We want to find the pressure at which Cd3BiAs2N (P-6m2) has a lattice parameter a of 4.3563 Å, to within 0.0070 Å. The calculations are done with r2SCAN in VASP 6.6.1. In this protocol, the allowed settings are fixed to 0, 1.5, 3, 4.5 and 6 GPa. Intermediate settings cannot be run.

The first run, at 0 GPa, gives 4.3992 Å.

Known from physics: pressure usually shortens the lattice parameters. With the current value too high, the search moves to 3 GPa and obtains 4.3225 Å.

A straight line through the two latest points gives about 1.7 GPa. We run the nearest available setting, 1.5 GPa, and get 4.3587 Å.

The result is within the tolerance, which completes the search. In total we made three runs.